## The lattice parameter b of CaZrPd2Pb (Cmmm) as a function of pressure, and where it meets the target

At what pressure does the lattice parameter b of CaZrPd2Pb (Cmmm) come to 11.0675 Å, within 0.0060 Å? Calculations with PBEsol in Quantum ESPRESSO 7.5 will settle this. We should keep in mind that runs can only be made at the following settings: 0, 1, 2 and 3 GPa.

At 1 GPa, the starting point, the result is 11.0225 Å. The value so far is too low. Since pressure usually shortens the lattice parameters, the next setting should lie on the side this indicates, and so we take 0 GPa, which gives 11.0678 Å. With this the target of 11.0675 Å is reached within the tolerance, and the search ends after two runs. An interpolation between the runs places exactly 11.0675 Å at roughly 0.01 GPa.